# Searching among crystals of space group P3m1 that contain phosphorus for a particular bulk modulus

Among 13 crystals of space group P3m1 that contain phosphorus, I looked for a bulk modulus of 65.99 GPa to within 2.00 GPa, calculating one candidate at a time with PBEsol in SIESTA 5.4.2. Earlier calculations already give the formation energy of each candidate, and I have collected them in the table below.

```
candidate  formation energy (eV/atom)
Al2PN                          -0.778
In3As2P                        -0.194
In2SbP                         -0.078
Al3SbAsP                       -0.329
In3AsP2                        -0.201
Zn2PI                          -0.280
Al3AsP2                        -0.527
Al2SbP                         -0.263
AlGa2SbP2                      -0.283
GaInP2                         -0.255
AlGaPN                         -0.586
B2PN                           -0.473
Ga2SbP                         -0.170
```

In earlier results for crystals of space group P3m1 that contain phosphorus, a higher formation energy is mostly paired with a lower bulk modulus. I used that pattern to decide which candidate to try.

First up is Zn2PI, with a bulk modulus of 35.31 GPa. Since the value is too low, I chose Al3SbAsP, with a formation energy of -0.329 eV/atom, which is lower. The result is 67.20 GPa. This is the crystal I was looking for, and the search ends after two runs.